Which of 11 crystals that contain yttrium reaches an elastic constant C11 of 296.22 GPa, within 9.00 GPa? To answer this, the elastic constant C11 is calculated with PET-OMat-S in UPET 0.3.1, one candidate after another. The volume per atom of each candidate, known from earlier calculations, is listed in the following table.

| candidate | structure | volume per atom (Å³) |
|---|---|---|
| Y3TiO6 | P-62m | 17.26 |
| YAl8Ni4 | I4/mmm | 14.41 |
| RbYBr2Cl2 | R3m | 33.11 |
| Y2Sc3N5 | I4/mmm | 12.91 |
| YIn2N3 | P-3m1 | 13.59 |
| YCd4PO4 | P4/mmm | 17.00 |
| YAl7N8 | P4/mmm | 9.48 |
| YScGaN3 | P3m1 | 11.99 |
| YPt4B | P6/mmm | 16.38 |
| YCrGe3 | P6_3/mmc | 18.25 |
| YSc2Ga2N5 | R3m | 11.45 |

The choice of candidates is guided by earlier results for crystals that contain yttrium, in which the elastic constant C11 is mostly lower where the volume per atom is larger.

The search opens with YAl8Ni4, for which the elastic constant C11 comes to 254.22 GPa. This falls short of the target, and the search therefore turns to a crystal with a smaller volume per atom, namely YScGaN3 (11.99 Å³). Its result is 311.46 GPa. A straight line through the last two results puts the target at a volume per atom of about 12.63 Å³. Among the remaining candidates, Y2Sc3N5 comes nearest, with 12.91 Å³, and it gives 352.26 GPa. Contrary to what the rule of thumb suggests, the value for Y2Sc3N5 lies further from the target, and the volume per atom clearly does not account for everything. The search proceeds nonetheless. With the value too high, the next choice is YIn2N3, which has a larger volume per atom of 13.59 Å³ and gives 302.12 GPa. With this result, the crystal in question is identified as the one that was sought, after four runs in total.